Among 13 crystals that contain bismuth, which one has a formation energy of -0.46 eV/atom, within 0.09 eV/atom? PBEsol calculations in VASP are run for one candidate at a time. Volume per atom for each candidate, from earlier calculations:

<table>
<tr><th>candidate</th><th>structure</th><th>volume per atom (Å³)</th></tr>
<tr><td>LiGa3Hg3Bi</td><td>P4mm</td><td>21.4</td></tr>
<tr><td>GaAu2BiO4</td><td>P-3m1</td><td>14.4</td></tr>
<tr><td>AgBiSe2</td><td>P3m1</td><td>30.3</td></tr>
<tr><td>LiPd2Bi</td><td>Heusler</td><td>16.8</td></tr>
<tr><td>InTlBi2</td><td>P4/mmm</td><td>29.2</td></tr>
<tr><td>TlBiTe2</td><td>I4/mcm</td><td>33.1</td></tr>
<tr><td>Ga5BiSb4</td><td>Cm</td><td>29.2</td></tr>
<tr><td>ZnSnBi2</td><td>R3m</td><td>33.8</td></tr>
<tr><td>NaTi2BiO6</td><td>Fm-3m</td><td>11.5</td></tr>
<tr><td>CaEuBi</td><td>I4/mmm</td><td>31.9</td></tr>
<tr><td>SrHfBiSb5</td><td>P4/mmm</td><td>26.7</td></tr>
<tr><td>Ta2FeBiO8</td><td>Cm</td><td>12.7</td></tr>
<tr><td>AlGa3Bi3As</td><td>Pmm2</td><td>29.3</td></tr>
</table>

For crystals that contain bismuth, volume per atom and formation energy mostly rise together: a larger volume per atom, a higher formation energy. This guides which candidate comes next.

The first candidate is TlBiTe2. Its formation energy is -0.14 eV/atom. Too high. Next is a crystal with a smaller volume per atom, AgBiSe2 at 30.3 Å³. Result: -0.09 eV/atom. The rule of thumb fails for AgBiSe2. Its result lies further from the target. Other things than the volume per atom matter too. Search continues. As the result exceeds the target, the next candidate has a smaller volume per atom. SrHfBiSb5 (26.7 Å³) yields -0.23 eV/atom. A straight line through the last two points meets the target near a volume per atom of 20.8 Å³. Among those left, LiGa3Hg3Bi is nearest with 21.4 Å³. Its result is -0.06 eV/atom. LiGa3Hg3Bi goes against the rule of thumb. Its result is further from the target. The volume per atom alone does not decide. The search continues. To come down, the next choice is LiPd2Bi, whose volume per atom of 16.8 Å³ is smaller. It gives -0.43 eV/atom. That matches -0.46 eV/atom. Search done after five runs.